Among 12 crystals that contain phosphorus, find one with a minimum direct gap of 1.3 eV (tolerance 0.1 eV). Calculations: PBEsol+D3 in SIESTA, one candidate per run.

The formation energy of every candidate is already known from previous calculations:

```
candidate          formation energy (eV/atom)
Al2PN (Cm)                             −0.837
In2AsP (P-4m2)                         −0.189
SiBPN4 (R3)                            −1.098
P2Te2Se (R-3m)                          0.050
GaIn2P3 (I-4m2)                        −0.237
AlTlAsP (R3m)                          −0.115
Ga6Sb2As3P (Pmm2)                      −0.237
AlIn4SbP4 (Cm)                         −0.206
Ga6SbAs2P3 (Cm)                        −0.301
Al2InAsP2 (I-4m2)                      −0.397
AlGa3As2P2 (Amm2)                      −0.391
Al4SbAsP2 (R3m)                        −0.375
```

Earlier results for crystals that contain phosphorus show that a higher formation energy mostly goes with a smaller minimum direct gap, which guides the choice here. Starting with P2Te2Se: 0.4 eV. Too low. A lower formation energy should help, so the next candidate is In2AsP, with a formation energy of −0.189 eV/atom. It gives 0.2 eV. That went against the rule of thumb: In2AsP is further from the target, so more than the formation energy matters. As the value fell short of the target, Al2InAsP2, whose formation energy is lower at −0.397 eV/atom, was calculated next and gave 1.7 eV. A linear estimate from the last two points gives a formation energy of about −0.342 eV/atom. Al4SbAsP2 (−0.375 eV/atom) is nearest and gives 0.7 eV. As the value fell short of the target, AlGa3As2P2, whose formation energy is lower at −0.391 eV/atom, was calculated next and gave 1.3 eV. This crystal fits, so the search stops.